The aim is the biaxial strain in the (010) plane that brings the phonon-limited electron mobility at 300 K normal to the strained plane of MgZnSeS (Pmm2) to 285.8 cm²/(V s), within 2.0 cm²/(V s). Calculations with PBEsol in Quantum ESPRESSO answer this. The mobility also draws on other calculations: HSE06 bands from VASP, and GGA electron–phonon couplings from Quantum ESPRESSO. The accessible settings are limited to 0, +0.8, +1.6 and +2.4 %.

At 0 %, the first run yields 321.4 cm²/(V s).

The value from the first run, made at an extreme setting, exceeds the target. The search therefore moves to the settings on one side, starting with +1.6 %, which gives 296.3 cm²/(V s).

From a straight line through the last two results, the target lies at about +2.27 %. We run at +2.4 %, the nearest setting available, and obtain 286.1 cm²/(V s).

The target of 285.8 cm²/(V s) is thus met within tolerance, after three runs.